This section locates the biaxial strain in the (0001) plane at which the calculated mean nearest-neighbour distance of Zr2Ti3N5 (R-3m) equals 2.1894 Å, within 0.0010 Å. All runs use PBE in VASP 6.6.1. Runs can be carried out only at -1, -0.5, 0, +0.5 and +1 %, with no intermediate settings.

The first run, at 0 %, gives 2.1789 Å. The value obtained so far is too low. It is known that stretching a crystal usually moves its atoms apart, so the search moves to +1 % and obtains 2.1891 Å. The search is complete after two runs, since this value matches the target within the tolerance.